Finding a chosen density of states near the Fermi level among crystals with the antifluorite structure

Using FLEUR MaX-R8.1 with LDA, the density of states near the Fermi level is calculated for one of 10 crystals with the antifluorite structure after another, until one comes within 0.040 states/eV per atom of 1.231 states/eV per atom. All calculations start from structures that had already been relaxed with PBE. The mean atomic mass of each candidate is already known and listed below.

\begin{tabular}{lr}
\hline
candidate & mean atomic mass (u) \\
\hline
In2Pt & 141.6 \\
Al2Pt & 83.0 \\
Al2Au & 83.6 \\
V2Ni & 53.5 \\
Ir2P & 138.5 \\
Ga2Pt & 111.5 \\
Si2Sn & 58.3 \\
Fe2Ni & 56.8 \\
Pt2Si & 139.4 \\
Hg2Pt & 198.8 \\
\hline
\end{tabular}

As a guide, earlier results show that crystals with the antifluorite structure with a higher mean atomic mass mostly have a lower density of states near the Fermi level. The first candidate is Ir2P, and its density of states near the Fermi level comes out as 0.315 states/eV per atom. Too low. Moving to a lower mean atomic mass, the next choice is V2Ni (53.5 u), which yields 1.924 states/eV per atom. From a straight line through the last two points, the target corresponds to a mean atomic mass of roughly 90.1 u. Among the remaining crystals, Al2Au with 83.6 u comes closest. It gives 0.308 states/eV per atom. Drawing a straight line through the two latest results, the target should lie near a mean atomic mass of 66.4 u. The closest remaining candidate is Si2Sn (58.3 u), which yields 0.619 states/eV per atom. To bring the value up, a crystal with a lower mean atomic mass is needed. Fe2Ni, with a mean atomic mass of 56.8 u, gives 1.250 states/eV per atom. So this is the crystal in question, and the search stops after five runs.